Aim: find the biaxial strain in the (001) plane at which AlNi (CsCl type) has a minimum optical phonon frequency of 268.5 cm⁻¹ (tolerance 0.5 cm⁻¹). Method: MACE-MPA-0, run in MACE 0.3.16. Calculations are limited to the settings -1, -0.5, +0.5 and +1 %.

At +0.5 % the result is 271.9 cm⁻¹. Result above target, direction not yet known. A further run at +1 % gives 268.6 cm⁻¹. Inside the tolerance, so search finished. Total: two runs.